Finding the biaxial strain in the (001) plane at which LaNbO4 (I4_1/a) has a given in-plane stress

Find the biaxial strain in the (001) plane for which the in-plane stress of LaNbO4 (I4_1/a) equals 3.4 GPa, within 0.6 GPa. The calculations use MACE-MPA-0 and run in MACE. The allowed settings are -3, -1.5, +1.5 and +3 %. We cannot run a calculation at any other setting.

The first setting is -1.5 %. The value there is -3.4 GPa.

We have a value that is too low. It is known that more stretching needs more tensile stress. This points to +1.5 % as the next setting. That run gives 3.0 GPa.

The result lies within the tolerance. We are done after two runs.